Target: a degree of spin polarisation near the Fermi level of 70.5 %, tolerance 2.0 %, among 10 crystals of space group Amm2. The calculations use PBEsol in the unnamed code and treat one candidate at a time.

The mean atomic mass of every candidate is already known:

```
candidate   mean atomic mass (u)
Fe4CoNi2Pd                  63.3
CoRh                        80.9
VMnB2                       31.9
GdYGe2                      97.9
ZrRuPb2O6                   70.3
Y2V2AlSb                    71.4
LaDyNi2C4                   58.4
Co7Cu3                      60.3
GdY5                       100.3
Fe3CoCuPd                   66.1
```

Earlier results on crystals of space group Amm2 guide the selection. Where the mean atomic mass is higher, the degree of spin polarisation near the Fermi level is mostly lower.

1. For Fe4CoNi2Pd, the first candidate, the calculation gives 63.7 %.
2. The result falls short of the target. We move to a lower mean atomic mass and pick LaDyNi2C4 (58.4 u), which gives 69.9 %.

The value falls within the tolerance, which makes this the crystal the search looks for.